For ZrTaSiGe (Pmmm), the question was at which pressure its lattice parameter c would equal 7.4771 Å, to within 0.0080 Å. Runs with PBE in VASP were made to answer it. Runs were possible at 0, 4, 8 and 12 GPa and at no intermediate or further settings.

The search began at 0 GPa, which gave 7.6238 Å. At this stage the result was too high. It is known that pressure usually shortens the lattice parameters, so the search moved to 4 GPa. There the value was 7.5671 Å. Drawing a straight line through the last two results placed the target near 10.3 GPa. The closest setting available was 12 GPa, and it gave 7.4722 Å. The search was therefore finished, having reached 7.4771 Å within the tolerance.

Each run described above appears in the table below, ordered by when it was made.

\begin{tabular}{lr}
\hline
pressure (GPa) & c (Å) \\
\hline
0 & 7.6238 \\
4 & 7.5671 \\
12 & 7.4722 \\
\hline
\end{tabular}